We seek, among 12 single layers, a crystal whose electron affinity is 4.3 eV to within 0.1 eV. Each candidate is calculated in turn using PBEsol in VASP.

The band gap of each candidate is known from earlier calculations and is listed below.

| candidate | band gap (eV) |
|---|---|
| LiBiBr4 | 2.449 |
| SrPSe3 | 2.176 |
| KBiCl4 | 2.686 |
| Bi4Sb2Te6S3 | 0.705 |
| BiAsN2F2 | 2.395 |
| Sc2SnTe4 | 0.452 |
| TiSn3S8 | 0.412 |
| Hf4SnSe10 | 0.244 |
| Ga2In4TeSe5 | 1.121 |
| Hf3TeSe2S3 | 0.444 |
| Mg2Br3Cl | 3.467 |
| SnBr2 | 2.078 |

Earlier results for single layers show that those with a larger band gap mostly have a smaller electron affinity. This guides the choice of the next candidate. The first candidate is Hf3TeSe2S3. Its electron affinity comes out as 5.1 eV. The result exceeds the target. We therefore choose SnBr2, whose band gap is larger (2.078 eV), and obtain 4.3 eV. This is the required crystal. The search took two runs.